**Matching a target band gap within crystals of four elements**

The aim is to find, among 15 crystals of four elements, a crystal with a band gap of 0.64 eV, to within 0.05 eV. Each candidate is calculated in turn with PBE+D4 in CP2K 2026.2. Before these calculations, all structures were relaxed with PBE.

The table shows the mean atomic mass, which is known for all candidates.

```
candidate            mean atomic mass (u)
Ga2In3Sb4As (R3m)                   104.6
In6SbAsP4 (Cm)                       84.1
Al4SbAsP2 (Cm)                       45.8
Al3Ga3SbAs5 (P3m1)                   65.5
Na2ZnSi2O6 (Fdd2)                    24.0
GaCuAsBr (R3m)                       72.0
InGaZnO4 (R3m)                       44.8
AlGa6InSb8 (F-43m)                   95.9
Li2MgSb2O7 (I4/mmm)                  32.8
Ga2InAsP2 (Imm2)                     65.2
Ga4SbAs2P (Pmm2)                     72.7
Al2Ga5InAs8 (Cm)                     69.8
Al4InAs2P3 (Cm)                      46.6
Ca2GaAuO4 (P4/mmm)                   51.4
AlGa4In7As12 (P1)                    83.7
```

Among crystals of four elements, a higher mean atomic mass has mostly gone with a smaller band gap in earlier results. This guides which candidate I try next.

The first candidate is AlGa4In7As12, and its band gap comes out as 0.00 eV. That is too low, so I turn to a crystal with a lower mean atomic mass: Al2Ga5InAs8, at 69.8 u. It gives 0.16 eV. A straight line through the last two results puts the target at a mean atomic mass of about 28.1 u. Of those left, Na2ZnSi2O6 comes nearest (24.0 u), and it gives 3.85 eV. From a straight line through the two latest results, the target lies near a mean atomic mass of 63.8 u. Ga2InAsP2, with 65.2 u, is closest and gives 0.44 eV. The result is below the target. Next is Ca2GaAuO4, whose mean atomic mass is lower at 51.4 u. It gives 0.00 eV. The result of Ca2GaAuO4 moved away from the target, against the rule of thumb, so the mean atomic mass is not all that counts. Since the value falls short, I move to a lower mean atomic mass and choose Li2MgSb2O7 (32.8 u). The result is 0.67 eV. The result is close enough to 0.64 eV. I take this crystal as the answer.